Which of the crystals that contain chromium has the maximum atomic orbital moment we want

Here is how I searched the 12 crystals that contain chromium for one with a maximum atomic orbital moment of 0.014 μB, to within 0.001 μB. Each maximum atomic orbital moment was calculated separately with PBEsol+SOC in VASP. Before these calculations, the structures were relaxed with PBEsol.

From earlier calculations, the maximum atomic spin moment of each candidate is already known, as the table below shows.

```json
[
  {"candidate": "CrCoGe (P6_3/mmc)", "max. spin moment of an atom (μB)": 1.718},
  {"candidate": "Cr2CoSe4 (C2/m)", "max. spin moment of an atom (μB)": 2.865},
  {"candidate": "CrB2 (P6/mmm)", "max. spin moment of an atom (μB)": 0.651},
  {"candidate": "CrSbO3 (R3c)", "max. spin moment of an atom (μB)": 2.629},
  {"candidate": "CrCo2Ge (Heusler)", "max. spin moment of an atom (μB)": 2.090},
  {"candidate": "TiCrO3 (R3c)", "max. spin moment of an atom (μB)": 2.126},
  {"candidate": "CrBiO3 (R3c)", "max. spin moment of an atom (μB)": 2.614},
  {"candidate": "MnCrGe (P6_3/mmc)", "max. spin moment of an atom (μB)": 1.077},
  {"candidate": "SrCrO2 (P4/mmm)", "max. spin moment of an atom (μB)": 2.641},
  {"candidate": "Mn8Cr (I4/mmm)", "max. spin moment of an atom (μB)": 0.995},
  {"candidate": "CrRh3 (Cu3Au type)", "max. spin moment of an atom (μB)": 1.674},
  {"candidate": "CrNiGe (P6_3/mmc)", "max. spin moment of an atom (μB)": 1.730}
]
```

The choice was guided by earlier results for crystals that contain chromium, where those with a larger maximum atomic spin moment mostly also have a larger maximum atomic orbital moment.

I started with MnCrGe, whose maximum atomic orbital moment came out at 0.024 μB.

To bring the value down, the next candidate needed a smaller maximum atomic spin moment, so I took CrB2 (0.651 μB), which gave 0.014 μB.

That matches 0.014 μB, so this crystal is the one the search was after.